We want to find the biaxial strain in the (0001) plane at which ReMo3Se3S5 (P3m1) has a density of 6.706 g/cm³, to within 0.020 g/cm³. The calculations use PBE+D3(BJ) in the unnamed code. Keep in mind that the runs are limited to -1.6, -0.8, 0, +0.8 and +1.6 %.

Starting at 0 %, we obtain 6.633 g/cm³. So far the result is too low. We know that stretching a crystal usually lowers its density. That points us to -1.6 %, and this run gives 6.804 g/cm³. A linear estimate from the last two points puts the target near -0.68 %, so we run at -0.8 %, the closest setting, and get 6.718 g/cm³. That is within the tolerance, so the search ends here after three runs.